## Locating the wanted density among crystals of space group I4/mmm

Among 8 crystals of space group I4/mmm, the workflow seeks one with a density within 0.3 g/cm³ of 8.4 g/cm³, calculating the density with PBEsol in GPAW for one candidate at a time. The mean atomic mass of each candidate is already known:

```
candidate    mean atomic mass (u)
ZrTa2C3                        82
SrLi2Ta2Se7                    85
TaNb2P3                        77
ScMn4Al8                       37
SrLi2Ta2S7                     57
Sr2TiO4                        41
SrLi2Ta2Te7                   113
PdBi2                         175
```

Earlier results for crystals of space group I4/mmm indicate that those with a higher mean atomic mass mostly have a higher density, and the search uses this.

1. Run 1: SrLi2Ta2S7, giving 4.8 g/cm³.
2. Too low. A candidate with a higher mean atomic mass is next, SrLi2Ta2Te7 (113 u), which gives 6.9 g/cm³.
3. To raise the result, PdBi2 is tried, with a higher mean atomic mass of 175 u. It gives 12.1 g/cm³.

The search ended without a match. Based on the results so far and the search rule, the wanted crystal should have a mean atomic mass between 113 u and 175 u, but no untried candidate falls in that range. The closest result was that of SrLi2Ta2Te7, at 6.9 g/cm³.